Finding the pressure that gives MgAl2SnO6 (R32) a set lattice parameter c

We sought the pressure at which the lattice parameter c of MgAl2SnO6 (R32) reached 12.5973 Å to within 0.0200 Å, using PBEsol calculations in the unnamed plane-wave code. The available runs covered 0, 4, 8 and 12 GPa and no other settings.

The search began at 0 GPa, with a result of 12.7322 Å. The value was too high. Since pressure usually shortens the lattice parameters, the next run used 8 GPa, which gave 12.4897 Å. A straight line through the last two runs reached the target at about 4.5 GPa. The nearest available setting was 4 GPa, which gave 12.6046 Å. That result lay close enough to the target of 12.5973 Å, so no further runs were made.